The target is a band gap of 3.2 eV, within 0.1 eV, among 12 crystals that contain yttrium. Each candidate's band gap is calculated in turn with PBE in GPAW 26.7.0. Below is the formation energy of each candidate, taken from earlier calculations.

| candidate | formation energy (eV/atom) |
|---|---|
| LaYB4C4 (P4/m) | -0.48 |
| YTaO4 (Cmmm) | -3.14 |
| Y2O3 (R-3c) | -3.55 |
| YNbO4 (P2/c) | -3.20 |
| Y4InPd4Bi (P4/m) | -0.88 |
| YAlIn2N4 (I-4m2) | -0.40 |
| LaY3Al8 (P-4m2) | -0.52 |
| La2YAl3O9 (Cmmm) | -3.21 |
| YBe2N2Cl (P-6m2) | -0.95 |
| YGaN2 (P3m1) | -0.80 |
| CaY2Se4 (spinel) | -1.91 |
| YGaO3 (R-3c) | -2.63 |

For crystals that contain yttrium, earlier results show a smaller band gap mostly in those with a higher formation energy. The search follows this.

For LaY3Al8, the first candidate, the result is 0.0 eV.

That is too low, so the next candidate has a lower formation energy: YTaO4, at -3.14 eV/atom. It gives 2.7 eV.

Below the target. Y2O3 has a lower formation energy, -3.55 eV/atom, and gives 4.5 eV.

A linear estimate through the last two results puts the formation energy at about -3.25 eV/atom. The nearest remaining crystal, La2YAl3O9 at -3.21 eV/atom, gives 3.2 eV.

This is the crystal I was looking for, so the search ends here.